Which biaxial strain in the (001) plane gives ZnGa2CdCu2S6 (P1) a density of 4.521 g/cm³, within 0.010 g/cm³? Runs with r2SCAN+D3(BJ) in the unnamed code settle this. Restrict the search to -2.4, -1.2, 0, +1.2 and +2.4 %, since these are the only settings at which runs can be carried out.

At +2.4 % the result is 4.385 g/cm³. At present the value is too low. It is known that stretching a crystal usually lowers its density, so the search moves to 0 %. This gives 4.524 g/cm³.

That lies within the tolerance, and the search is complete after two runs. Interpolation between the runs puts the exact value of 4.521 g/cm³ at about +0.05 %.